This entry follows a search among 10 crystals that contain germanium for an effective electron mass of 0.25 mₑ, to within 0.02 mₑ. Each candidate was calculated in turn with PBEsol+D3 in SIESTA 5.4.2. Be aware that the structures were not relaxed with the same method. The relaxation was done earlier with PBE. Below, each candidate is listed with its band gap as found in earlier calculations.

\begin{tabular}{lr}
\hline
candidate & band gap (eV) \\
\hline
MgZnGeO4 (I2\_12\_12\_1) & 2.364 \\
Si3Ge3N8 (R3) & 2.857 \\
Si2GeO6 (C2) & 4.520 \\
Si3GeSn2N8 (C2) & 1.696 \\
Si2Ge2SN4O (Cm) & 3.266 \\
SiGeSN2 (Cm) & 2.796 \\
Zn4SiGeO8 (I-4) & 2.224 \\
Si3Ge2O10 (C2) & 4.567 \\
GeO2 (P3\_121) & 3.167 \\
Mg2GeSnN4 (Pc) & 1.714 \\
\hline
\end{tabular}

Earlier data on crystals that contain germanium point the way here. Those with a larger band gap mostly show a larger effective electron mass.

The first candidate is MgZnGeO4, whose effective electron mass comes out at 0.30 mₑ. Above the target, so the search turns to a smaller band gap. For Zn4SiGeO8, with a band gap of 2.224 eV, the result is 0.28 mₑ. The result lies above the target. We therefore moved to a smaller band gap and tried Mg2GeSnN4 (1.714 eV), which gives 0.19 mₑ. No match found. The guiding rule and the data gathered point to a band gap from 1.714 eV to 2.224 eV, and none of the remaining candidates has one in that interval. Closest so far: Zn4SiGeO8, with 0.28 mₑ.